**Tuning TaVC2 (P-6) to a wanted density by varying the share of V replaced by Cr**

At what share of V replaced by Cr does TaVC2 (P-6) reach a density of 9.903 g/cm³, to within 0.020 g/cm³? Calculations with revPBE in SIESTA 5.4.2 can settle this. Only the following settings are available for the runs: 0, 33.3, 66.7 and 100 %.

I started at 66.7 %, which gives 9.738 g/cm³. This falls short of the target. To find out which way to move, the next run is at 33.3 %, and it comes out at 9.573 g/cm³.

Wrong direction. Trying the other side, at 100 %, gives 9.904 g/cm³. That meets the target within the tolerance, and the search ends here. For exactly 9.903 g/cm³, interpolation between the runs gives about 99.8 %.